Pressure as a control on the volume per atom of LiGaTe2 (I-42d)

The target is a volume per atom of 27.64 Å³ for LiGaTe2 (I-42d), within 0.08 Å³. We calculate with PBEsol in VASP 6.6.1 to locate the pressure that gives it. Runs are available at 0, 0.5, 1 and 2 GPa and at no other setting.

The search begins at 0 GPa, which gives 29.35 Å³. With the value too high, the study turns to the side that the physics favours, because pressure lowers the volume per atom. It runs 0.5 GPa and obtains 28.88 Å³.

A straight line through the two latest points meets the target near 1.82 GPa. At 2 GPa, the closest available setting, we obtain 27.66 Å³. With this the search reaches 27.64 Å³ within the tolerance and stops.